The task is to find the biaxial strain in the (001) plane at which the volume per atom of Zr4Al2SbP (Pm) reaches 19.93 Å³, within 0.04 Å³. MACE-MPA-0 calculations in MACE provide the answer. The setup permits calculations at -1.5, 0, +1.5 and +3 % and at no other settings.

A first calculation at +1.5 % returns 19.68 Å³. The current result is too low, and stretching a crystal usually gives it more volume. The search therefore tries +3 % next and obtains 19.95 Å³. The result lies within the tolerance, which ends the search after two runs. Interpolating between the runs, exactly 19.93 Å³ would occur at about +2.89 %.